For Si3Ge3N8 (Pm), we searched for the biaxial strain in the (001) plane that brings the mean nearest-neighbour distance to 1.7580 Å, allowing a deviation of 0.0010 Å, using PET-OMat-S as implemented in UPET. Runs are available at -2.4, -1.2, 0, +1.2 and +2.4 % and at no other settings.

At 0 %, the starting point, the result is 1.7715 Å.

The value so far is too high. Since stretching a crystal usually moves its atoms apart, the next run moved to -2.4 %, which gave 1.7581 Å.

This meets the target of 1.7580 Å within the tolerance, which concludes the search.